Which of the aluminium vacancies has the wanted defect formation energy

Among 10 aluminium vacancies, we look for a defect formation energy of 9.218 eV with a tolerance of 0.300 eV. The defect formation energy of each candidate is calculated with PBEsol in VASP 6.6.1, one at a time. The following table gives the outward shift of the neighbours of the candidates, taken from earlier calculations.

<table>
<tr><th>candidate</th><th>crystal structure</th><th>defect</th><th>mean outward shift of neighbours (Å)</th></tr>
<tr><td>Al8Te4SeS3</td><td>–</td><td>Al vacancy (site 3 of 4), sheet, cell of 31 atoms</td><td>-0.276</td></tr>
<tr><td>Al5SbAs3P</td><td>Cm</td><td>Al vacancy (next to 2 As and 2 Sb), cell of 29 atoms</td><td>-0.320</td></tr>
<tr><td>Al4Ga3InN8</td><td>Pm</td><td>Al vacancy (site 1 of 4), cell of 31 atoms</td><td>0.237</td></tr>
<tr><td>ScAlN2</td><td>Cmmm</td><td>Al vacancy, +1.6% biaxial strain in the (110) plane, cell of 31 atoms</td><td>0.222</td></tr>
<tr><td>Al2AsPO8</td><td>I-4</td><td>Al vacancy, cell of 23 atoms</td><td>-0.040</td></tr>
<tr><td>Al3Ga2InP6</td><td>Cm</td><td>Al vacancy (site 3 of 3), cell of 35 atoms</td><td>-0.650</td></tr>
<tr><td>GaAlP2</td><td>Cm</td><td>Al vacancy (site 3 of 3), cell of 35 atoms</td><td>-0.143</td></tr>
<tr><td>AlPt3</td><td>P4/mbm</td><td>Al vacancy, cell of 31 atoms</td><td>-0.032</td></tr>
<tr><td>Al4Ir2Ru2Mo</td><td>P3m1</td><td>Al vacancy (next to 1 Ir, 3 Mo and 6 Ru), cell of 35 atoms</td><td>-0.248</td></tr>
<tr><td>Al7GaN8</td><td>Pmm2</td><td>Al vacancy (site 4 of 5), cell of 31 atoms</td><td>0.241</td></tr>
</table>

To decide which candidate to try, we use what is known about aluminium vacancies. Earlier results show that those with a larger outward shift of the neighbours mostly have a higher defect formation energy. Candidate 1 is the Al vacancy in AlPt3, with a calculated defect formation energy of 1.076 eV. This is too low, so the next candidate should have a larger outward shift of the neighbours. We take the Al vacancy in Al7GaN8, whose outward shift of the neighbours is 0.241 Å. It gives 9.431 eV. The value is within the tolerance. This crystal is therefore the one sought, and the search ends after two runs.